At which pressure does the minimum direct gap of CrI3 (BiI3 type) come to 0.92 eV, to within 0.01 eV? Calculations with PBEsol in the unnamed plane-wave code are used to answer this. Calculations are available only at the following settings: 0, 0.3, 0.7, 3 and 5 GPa.

The first run, at 0.3 GPa, gives 1.05 eV. As the result exceeds the target and the direction of change is not yet known, a further run follows at 3 GPa, giving 0.96 eV. A linear estimate based on the last two results places the target near 4.20 GPa. The closest setting that can be used is 5 GPa, and it yields 0.92 eV. The deviation from the target is within the tolerance, and the search stops here.